### Selection of a crystal of prescribed bulk modulus from crystals that contain nitrogen

Objective: one of 10 crystals that contain nitrogen with a bulk modulus of 265.09 GPa, to within 7.00 GPa. Method: PET-OMAD-S in UPET 0.3.1, one candidate per run. For each candidate, the formation energy is available from earlier calculations and is given in the table below.

| candidate | formation energy (eV/atom) |
|---|---|
| Zr3Ti4N7 (C2/m) | -1.9137 |
| Al2In3BN6 (P31m) | -0.4252 |
| Sc2TaNbN4 (P-6m2) | -1.6992 |
| Ti5Mo2C3N4 (Imm2) | -1.2207 |
| Al2Ga4As3P2N (C2) | -0.3933 |
| YScIn2N4 (P4/mmm) | -0.8481 |
| Ca4ZnCdN4 (Cmmm) | -0.7193 |
| Hf3Ti5N8 (Pmmm) | -1.9279 |
| Si2CN4 (P2_1/m) | -0.5787 |
| Al3AsPN (P3m1) | -0.4954 |

Earlier results for crystals that contain nitrogen show that a higher formation energy mostly accompanies a lower bulk modulus. This trend guides the choice of candidates.

The first candidate, Al2Ga4As3P2N, gives a bulk modulus of 82.02 GPa.

The last value lies below the target. Moving to a lower formation energy, Zr3Ti4N7 (-1.9137 eV/atom) is calculated, and 248.08 GPa is obtained.

The value falls short of the target. Hf3Ti5N8, whose formation energy is lower at -1.9279 eV/atom, is calculated next. It gives 260.50 GPa.

This crystal meets the criterion. The search ends after three runs.